The question is which of 12 crystals that contain titanium reaches a bulk modulus of 101.9 GPa, to within 5.0 GPa. Each candidate is calculated in turn using PET-OMat-S in UPET.

Values of mean nearest-neighbour distance from earlier calculations are collected for all candidates in the following table.

```
candidate            mean nearest-neighbour distance (Å)
TiTa2NbO8 (C2/m)                                    2.03
TiN (WC type)                                       2.15
HfTiSiGe (Pm)                                       2.58
SrTiNi2As2 (R3m)                                    2.46
TiAl2Ag (I-4m2)                                     2.79
Hf4TiB5 (Immm)                                      2.37
Ti4CoNiRh2 (P4/mmm)                                 2.65
TiGa2Ag (Heusler)                                   2.79
La4TiAs4C (P-6m2)                                   2.51
TiTaAl2C4 (C2/m)                                    2.16
TiCo4W (F-43m)                                      2.47
Ti2Al3Co3 (P-4m2)                                   2.62
```

Earlier results for crystals that contain titanium show that those with a larger mean nearest-neighbour distance mostly have a lower bulk modulus. This was used to guide the choice of the next candidate.

The first candidate is TiTaAl2C4, and its bulk modulus comes out as 211.2 GPa. The result is above the target, so we choose a crystal with a larger mean nearest-neighbour distance, namely HfTiSiGe (2.58 Å). It gives 137.0 GPa. This is too high, so a crystal with a larger mean nearest-neighbour distance is next: Ti4CoNiRh2, whose mean nearest-neighbour distance is 2.65 Å. It gives 168.0 GPa. The result for Ti4CoNiRh2 moved away from the target, against the rule of thumb, so the mean nearest-neighbour distance is not all that counts. The search continues. Since the value is too high, the next candidate is TiAl2Ag, with a larger mean nearest-neighbour distance of 2.79 Å. Its result is 100.6 GPa. The result matches the target of 101.9 GPa within the tolerance, so this crystal is the one sought.